What we set out to find was the pressure that brought the density of TlReS4 (I4_1/amd) to 5.37 g/cm³ within 0.03 g/cm³, using revTPSS calculations in VASP 6.6.1. Only the settings 0, 1, 2 and 3 GPa are admissible for the calculations.

At 0 GPa, the starting point, the calculation gave 4.76 g/cm³. Since pressure raises the density, and our value was too low, we went to 1 GPa next. It came out at 5.01 g/cm³. A straight line through the last two runs reached the target at about 2.4 GPa. The nearest setting available was 2 GPa, and it gave 5.21 g/cm³. Going by a straight line through the two latest results, the target sat at roughly 2.8 GPa. The closest setting on offer was 3 GPa, which came out at 5.38 g/cm³. This was close enough to 5.37 g/cm³, so no further runs were needed.